We want a crystal with a mean nearest-neighbour distance of 2.207 Å, to within 0.030 Å, from a list of 12 crystals that contain oxygen. The calculations, with r2SCAN0 in VASP 6.6.1, go one candidate at a time. The mean atomic mass needs no new calculation, since it is known for every candidate. Here it is.

```json
[
  {"candidate": "MgO (rock salt)", "mean atomic mass (u)": 20.2},
  {"candidate": "Mg2GaIn3O8 (R-3m)", "mean atomic mass (u)": 42.2},
  {"candidate": "SrSiO3 (cubic perovskite)", "mean atomic mass (u)": 32.7},
  {"candidate": "BeO (rock salt)", "mean atomic mass (u)": 12.5},
  {"candidate": "BaO (rock salt)", "mean atomic mass (u)": 76.7},
  {"candidate": "BaZrO3 (cubic perovskite)", "mean atomic mass (u)": 55.3},
  {"candidate": "Ba2ZrSnO6 (Fm-3m)", "mean atomic mass (u)": 58.1},
  {"candidate": "BeO (zinc blende)", "mean atomic mass (u)": 12.5},
  {"candidate": "La2O3 (P-3m1)", "mean atomic mass (u)": 65.2},
  {"candidate": "BaSnO3 (cubic perovskite)", "mean atomic mass (u)": 60.8},
  {"candidate": "Mg2Al3GaO8 (R-3m)", "mean atomic mass (u)": 23.4},
  {"candidate": "Cu2O (Pn-3m)", "mean atomic mass (u)": 47.7}
]
```

In earlier results for crystals that contain oxygen, the mean atomic mass and the mean nearest-neighbour distance have mostly risen together, so that a higher mean atomic mass meant a larger mean nearest-neighbour distance. The search follows this trend. For BaO, tried first, the mean nearest-neighbour distance is 2.758 Å. To bring the value down toward the target, we take Mg2GaIn3O8, with a lower mean atomic mass of 42.2 u. Its result is 2.031 Å. A linear estimate from the two latest results suggests a mean atomic mass of roughly 50.6 u. Among those not yet tried, Cu2O is nearest, with 47.7 u. Its result is 1.845 Å. With Cu2O, the value went the wrong way despite the rule of thumb. Clearly the mean atomic mass is not the only factor, and the search continues. Since the value falls short, the search moves to La2O3, whose mean atomic mass of 65.2 u is higher. It gives 2.428 Å. Joining the last two results with a straight line points to a mean atomic mass near 58.6 u. The closest remaining candidate is Ba2ZrSnO6, at 58.1 u, which yields 2.234 Å. That result lies within the tolerance, which makes this crystal the one being sought. The search ends after five runs.